This search looks for a crystal among 14 crystals of two elements whose density comes to 3.072 g/cm³, to within 0.200 g/cm³. Each is calculated in turn with PBE in the unnamed plane-wave code.

Mean atomic mass, already available, per candidate:

```
candidate,structure,mean atomic mass (u)
Si4C,Im-3m,24.87
SiO,Pnma,22.04
CsBi3,I4/mmm,189.96
Ga3Cl,P4/mmm,61.15
SnO3,Pm-3n,41.68
NaCl,wurtzite,29.22
TeS2,I4/mcm,63.91
MoS,CsCl type,64.00
Ga2O3,P-6m2,37.49
SnO,wurtzite,67.35
AlIn3,I4/mmm,92.86
W3N4,Pm-3m,86.79
ZnS4,C2,38.72
CsBe3,Cu3Au type,39.99
```

Earlier results on crystals of two elements show a trend: where mean atomic mass is higher, density is mostly higher. Candidates are chosen with this in mind.

Run 1, Ga3Cl: 4.918 g/cm³. Result too high. Next candidate Ga2O3, mean atomic mass 37.49 u, lower than before. Result 4.063 g/cm³. The result is above target, so Si4C, with a lower mean atomic mass of 24.87 u, is next. It gives 3.013 g/cm³. This crystal is the one the search was looking for.